# Screening crystals that contain silicon for a target effective electron mass

The aim is to find which of 12 crystals that contain silicon has an effective electron mass of 0.403 mₑ, to within 0.020 mₑ. The effective electron mass is calculated for one candidate at a time with PBE+D3(BJ) in SIESTA.

The minimum direct gap of each candidate, known from earlier calculations, is listed below.

```
candidate,structure,minimum direct gap (eV)
SiSnC2,P3m1,2.2
SiO2,Fd-3m,6.2
Na2BeSiO4,Pc,4.8
Mg2SiO4,spinel,4.8
Si2CN4,Aea2,4.2
LiAlSi2N4,I-4,3.6
Si3Ge3N8,R3,2.9
Si3N4,P6_3/m,4.4
Si2GeSn3N8,Pm,1.1
CaCdSi2O6,C2/c,3.8
SiO2,rutile,5.0
MgSiN2,R3m,1.5
```

Candidates are picked using a trend seen in earlier results for crystals that contain silicon, where a larger minimum direct gap mostly goes with a larger effective electron mass. Si2CN4 is tried first and gives 0.853 mₑ. The result exceeds the target, so a crystal with a smaller minimum direct gap is needed. MgSiN2, with 1.5 eV, gives 0.257 mₑ. Drawing a straight line through the two latest results gives a minimum direct gap of about 2.2 eV. SiSnC2, with 2.2 eV, is the nearest of those remaining and gives 0.330 mₑ. On a linear estimate, the target corresponds to a minimum direct gap near 2.9 eV. Among the remaining crystals Si3Ge3N8 is closest, at 2.9 eV, and its result is 0.367 mₑ. A linear estimate from the last two results points to a minimum direct gap of roughly 3.6 eV. The closest remaining candidate is LiAlSi2N4, at 3.6 eV, which gives 0.411 mₑ. The search is complete after five runs, as this is the crystal sought.